Which biaxial strain in the (010) plane gives ReMo3S8 (Pmm2) a density of 5.80 g/cm³, within 0.02 g/cm³? We find out by calculation with PBE+D3(BJ) in VASP. Only the settings -2, -1, 0, +1 and +2 % are open to us.

The search starts at 0 %, which gives 5.90 g/cm³. So far the value is too high. We know that stretching a crystal usually lowers its density. The search therefore moves to +2 %. The result is 5.72 g/cm³. Fitting a straight line to the last two runs gives about +1.1 %. So the next run is at +1 %. It gives 5.81 g/cm³. The result is close enough to 5.80 g/cm³. The search is complete after three runs.